# Search for the share of Cd replaced by Zn that yields a target band gap in CdO (zinc blende)

For CdO (zinc blende), the share of Cd replaced by Zn yielding a band gap of 2.06 eV to within 0.07 eV is sought. PBE0 calculations with VASP are used for this purpose. All calculations were carried out on structures previously relaxed with PBE. No settings other than 0, 25, 50, 75 and 100 % were available for the calculations.

An initial run at 100 % yields 3.01 eV.

The value from the first run at an extreme setting was found to be too high, which left settings on one side only. 50 % was taken next and gave 2.11 eV.

The target of 2.06 eV is thus met within the tolerance, and no further runs were required.